Question: which of 12 crystals that contain lead has a Debye temperature of 284 K, within 8 K? The Debye temperature is calculated with LDA in CP2K, one candidate at a time.

The volume per atom of each candidate is known from earlier calculations and listed below.

\begin{tabular}{lrr}
\hline
candidate & structure & volume per atom (Å³) \\
\hline
Hg3PbSe4 & P-43m & 30.218 \\
Pb2SeS & P4/nmm & 25.756 \\
PbS & rock salt & 24.476 \\
Si2Ge3Pb & Imm2 & 23.014 \\
Pb3Se2S & Immm & 26.186 \\
Pb4TeSe2S & Pmmm & 27.611 \\
La3Pb & Cu3Au type & 30.852 \\
Pb7TeSe6 & C2/m & 27.736 \\
PbTiO3 & P4mm & 12.123 \\
PbTiO3 & cubic perovskite & 11.714 \\
Ca6PbBiN2 & Fm-3m & 22.189 \\
Pb2TeS & R-3m & 28.070 \\
\hline
\end{tabular}

Since earlier results for crystals that contain lead mostly pair a larger volume per atom with a lower Debye temperature, the search is guided by the volume per atom. First candidate: Pb2SeS, with 223 K. The value falls short of the target, so the choice moves to a smaller volume per atom. Ca6PbBiN2 (22.189 Å³) gives 352 K. A linear estimate puts the target at a volume per atom of about 24.069 Å³. PbS, at 24.476 Å³, is the nearest remaining candidate and gives 242 K. The last two results give a linear estimate of about 23.603 Å³ for the volume per atom. Among the rest, Si2Ge3Pb (23.014 Å³) is nearest. It gives 335 K. After four runs, the search ends without a match. The results so far and the rule that guided the search put the wanted volume per atom between 23.014 Å³ and 24.476 Å³, but no untried candidate falls in that range. The closest result was that of PbS, at 242 K.